### Minimum direct gap as a criterion for choosing among crystals of space group P4/mmm that contain fluorine

This entry searches 12 crystals of space group P4/mmm that contain fluorine for a minimum direct gap of 5.91 eV, allowing a deviation of 0.20 eV. Each candidate is calculated separately with PBEsol in GPAW 26.7.0.

For each of the candidates, the volume per atom is already known from previous calculations and is shown below.

| candidate | volume per atom (Å³) |
|---|---|
| YH2F | 19.2 |
| Rb2NaBiF6 | 19.2 |
| CsAgF2 | 20.7 |
| CsRbPb2F6 | 21.9 |
| TaO2F | 15.2 |
| Rb2CdPbF6 | 19.5 |
| ScH2F | 15.0 |
| SrCdF4 | 14.4 |
| SrMgF4 | 13.0 |
| K2NaBiF6 | 18.7 |
| Cs2NaBiF6 | 19.9 |
| RbNaMg2F6 | 12.7 |

The choice follows a trend seen in earlier results for crystals of space group P4/mmm that contain fluorine, in which a larger volume per atom mostly goes with a smaller minimum direct gap. The first candidate is CsRbPb2F6, for which the minimum direct gap comes out as 2.61 eV. A smaller volume per atom is called for, as the last value was too low. For TaO2F, with a volume per atom of 15.2 Å³, the calculation gives 2.43 eV. The outcome for TaO2F departs from what the volume per atom would suggest, moving away from the target. With this in mind, the search is continued. Being too low, this result points to a crystal with a smaller volume per atom. The choice falls on RbNaMg2F6 (12.7 Å³), which yields 6.85 eV. According to a linear estimate, a volume per atom of approximately 13.2 Å³ should meet the target. The nearest of the remaining crystals is SrMgF4, whose volume per atom is 13.0 Å³, and the calculation gives 5.89 eV. Its value lies within the tolerance, and this crystal is accordingly the one that was sought. The search required four runs.